Which of the 10 crystals that contain nitrogen has an elastic constant C13 of 100.94 GPa, give or take 5.00 GPa? I checked one candidate at a time with PBEsol calculations in SIESTA. From calculations done before, the formation energy of each candidate is as follows:

| candidate | formation energy (eV/atom) |
|---|---|
| BaNa2NCl (P4/mmm) | -0.9329 |
| ZrHfN2 (P4/mmm) | -2.1897 |
| YGaN2 (P-4m2) | -1.0998 |
| B2PN (P3m1) | -0.4730 |
| ZrTiN2 (P4/mmm) | -2.1002 |
| MgGeN2 (R-3m) | -0.6379 |
| HfMoN2 (P-3m1) | -1.2564 |
| YScN2 (P4/mmm) | -2.1204 |
| Sc2In3N5 (R-3m) | -0.9547 |
| TiNb2MoN4 (P3m1) | -1.4607 |

Earlier results for crystals that contain nitrogen show that those with a higher formation energy mostly have a lower elastic constant C13, so I used that to guide the choice.

Starting with ZrHfN2, I got an elastic constant C13 of 111.84 GPa.

The value was above the target. Going to a higher formation energy meant ZrTiN2, at -2.1002 eV/atom, which gave 110.16 GPa.

With the result too high, TiNb2MoN4 came next because of its higher formation energy (-1.4607 eV/atom). It gave 180.23 GPa.

That moved away from the target. So for TiNb2MoN4 the formation energy alone doesn't decide it. To bring the value down, I chose MgGeN2, with a higher formation energy of -0.6379 eV/atom, and it gave 45.66 GPa.

Going by a straight line through the last two results, a formation energy of about -0.9759 eV/atom should hit the target. That made Sc2In3N5, with -0.9547 eV/atom, the next choice, and it gave 98.83 GPa.

So the answer is Sc2In3N5, at 98.83 GPa. It took five runs.